For TaSbP2I2 (P-6m2), we search for the pressure that gives a lattice parameter c of 12.3723 Å within 0.0200 Å, calculating each setting with PBE+D3(BJ) in VASP. Keep in mind that calculations are available only at 0, 0.5, 1, 1.5 and 2 GPa, so the answer has to be one of these settings.

The calculation at 0 GPa comes out at 12.5717 Å. So far the result is too high. Recall that pressure usually shortens the lattice parameters. Following that, we try 0.5 GPa next and obtain 12.4687 Å. Drawing a straight line through the last two results, we expect the target at about 0.97 GPa. The nearest setting we can use is 1 GPa, and it gives 12.3824 Å. The result lies within the tolerance, and we are done.